Search among films with (010) faces that contain oxygen for a target electron affinity

From 9 films with (010) faces that contain oxygen, a crystal with an electron affinity of 3.79 eV, within 0.09 eV, is to be found. Candidates are calculated singly with HSE06@PBE in GPAW. Relaxation of the crystal structures had been carried out with PBE in advance. The table below lists the band gap of every candidate, as obtained in earlier calculations.

```
candidate,crystal structure,film,band gap (eV)
Na2ZnGeO4(010),C2/m,7.6 Å,2.98
Mg2ZnCdO4(010),Amm2,16.0 Å,2.52
LuTaO4(010),C2/c,16.3 Å,5.45
ZnBe3O4(010),Amm2,17.0 Å,4.18
ZrHf3O8(010),Immm,10.3 Å,4.55
ZnCdO2(010),Pmc2_1,18.2 Å,1.47
Mg2ZnO3(010),C2/m,4.5 Å,2.49
Ga2SiGeO7(010),Cm,4.1 Å,2.13
ZrGeO4(010),Cmmm,6.8 Å,3.57
```

For films with (010) faces that contain oxygen, earlier calculations indicate that the electron affinity is mostly smaller where the band gap is larger. Candidates are selected with this in mind.

LuTaO4(010) is calculated first, giving 3.01 eV.

Too low. A smaller band gap is chosen next, that of ZrHf3O8(010) (4.55 eV), which yields 3.66 eV.

A linear estimate from the last two results places the target near a band gap of 4.37 eV. The closest remaining candidate, ZnBe3O4(010) at 4.18 eV, yields 3.73 eV.

The search among the crystals ends here, since this one fulfils the condition.